This brief searches 8 crystals that contain tungsten for one whose band gap is 0.71 eV, to within 0.03 eV. Each candidate is calculated in turn with PBE, using SIESTA 5.4.2. These calculations start from structures that had already been relaxed with r2SCAN+D3(BJ). The candidates and their known values of the mean atomic mass are given below.

| candidate | mean atomic mass (u) |
|---|---|
| W3MoTe2S6 (Pm) | 91 |
| TiW2MoSe8 (Pmm2) | 95 |
| W3MoTe2Se6 (Pm) | 115 |
| W3MoTe2Se3S3 (Pm) | 103 |
| W3MoTe2Se5S (Pm) | 111 |
| NbW3Se4S4 (Pm) | 91 |
| W3MoTe2SeS5 (Pm) | 95 |
| Nb2W2TeSe7 (Pm) | 103 |

Among crystals that contain tungsten, a higher mean atomic mass mostly goes with a larger band gap, according to earlier results. The search uses this to choose the next candidate. First in line is W3MoTe2Se3S3, with a calculated value of 0.53 eV. The result lies below the target. The next candidate therefore has a higher mean atomic mass: W3MoTe2Se5S, at 111 u, which gives 0.71 eV. This is the crystal that was sought, and no further candidates need to be checked.